**Locating a crystal with a chosen formation energy among crystals of space group P2_1**

We look for a crystal among 13 crystals of space group P2_1 whose formation energy is −1.27 eV/atom, to within 0.10 eV/atom. Each candidate is calculated separately with PBE, using VASP. The table below lists the mean nearest-neighbour distance of each candidate, known from earlier calculations.

| candidate | mean nearest-neighbour distance (Å) |
|---|---|
| GePb3C2 | 2.41 |
| ScVSiGe | 2.51 |
| Ni2TeCS2 | 2.03 |
| ZrHfTi2N2 | 2.15 |
| ZrTiO4 | 1.99 |
| Pd2AsPBr2 | 2.37 |
| CsPH2O4 | 1.48 |
| AlCo2Bi | 2.48 |
| FeNiSi2 | 2.31 |
| LuVO4 | 1.88 |
| NaBiP2Se6 | 2.36 |
| CoPtSi2 | 2.37 |
| ZnTl2ICl3 | 2.60 |

For crystals of space group P2_1, earlier results indicate that the formation energy is mostly higher when the mean nearest-neighbour distance is larger. The next candidate is chosen with this in mind.

1. The first calculation, for ZrTiO4, gives −3.20 eV/atom.
2. That is too low, so a crystal with a larger mean nearest-neighbour distance is next: AlCo2Bi, with a mean nearest-neighbour distance of 2.48 Å. It gives 0.14 eV/atom.
3. A straight line through the last two results puts the target at a mean nearest-neighbour distance of about 2.27 Å. Of the remaining candidates, FeNiSi2 (2.31 Å) comes nearest. It gives −0.53 eV/atom.
4. A straight line through the two latest points gives a mean nearest-neighbour distance of about 2.12 Å. The nearest candidate left is ZrHfTi2N2 (2.15 Å), which gives −1.25 eV/atom.

The calculation for ZrHfTi2N2 gives −1.25 eV/atom, which meets the target of −1.27 eV/atom. In total, four runs were needed.